**A target formation energy among crystals that contain sodium**

Among 13 crystals that contain sodium, find one with a formation energy of -1.9486 eV/atom to within 0.0900 eV/atom. Each candidate needs its own r2SCAN calculation in the unnamed plane-wave code. We start from known values. Earlier calculations give the volume per atom listed here for each candidate.

\begin{tabular}{lr}
\hline
candidate & volume per atom (Å³) \\
\hline
KNa2AsO4 (I-42m) & 14.86 \\
NaSb (P2\_1/c) & 29.83 \\
Na2MnN2 (P-3m1) & 13.94 \\
CsK3Na4Se4 (P-43m) & 34.30 \\
Na4HgSb2 (R-3m) & 33.73 \\
NaW2S4 (P2/m) & 19.36 \\
Na6BiSb (P-6m2) & 29.92 \\
NaSb (rock salt) & 30.18 \\
Na2LiLu3Rh3Sb3 (Imm2) & 18.43 \\
NaV2O5 (Pmmn) & 12.17 \\
NaCrO2 (R-3m) & 10.19 \\
NaHg2SI (P4/mmm) & 30.65 \\
BaNaLaTeO6 (F-43m) & 13.67 \\
\hline
\end{tabular}

In crystals that contain sodium, volume per atom and formation energy mostly move together. Those with a larger volume per atom tend to have a higher formation energy. We choose with this in mind.

BaNaLaTeO6 comes first. Its formation energy is -2.4129 eV/atom.

That is too low. So we pick a crystal with a larger volume per atom: Na2LiLu3Rh3Sb3, whose volume per atom is 18.43 Å³. It gives -0.7277 eV/atom.

The last two results, joined by a straight line, point to a volume per atom of roughly 14.98 Å³. Next: KNa2AsO4 (14.86 Å³), result -1.8869 eV/atom.

That matches -1.9486 eV/atom. The search ends after three runs.